**Search over pressure for a target volume per atom of B2CS (R3m)**

Which pressure gives B2CS (R3m) a volume per atom of 8.62 Å³, within 0.01 Å³? Runs with LDA in SIESTA 5.4.2 settle it. The available settings are 0, 1.5, 3 and 4.5 GPa, and no others.

The run at 0 GPa comes first and returns 8.84 Å³.
The current result is too high. Because pressure lowers the volume per atom, the step goes to 1.5 GPa. It gives 8.76 Å³.
A straight line through the last two runs reaches the target near 4.1 GPa. The nearest available setting is 4.5 GPa, which gives 8.62 Å³.
The result is close enough to 8.62 Å³, and the search ends here.